Task: find the strain along [110] under uniaxial stress at which the volume per atom of PbO2 (rutile) reaches 14.92 Å³, within 0.01 Å³. Calculations with PBE in VASP 6.6.1 answer this. Calculations can be set up at -0.8, 0, +0.8 and +1.6 % and at no other settings.

A first calculation at 0 % yields 14.83 Å³. Stretching a crystal usually gives it more volume. As the value is too low, +0.8 % is the next setting to try. It gives 14.92 Å³. That meets the target within the tolerance. The search stops here after two runs.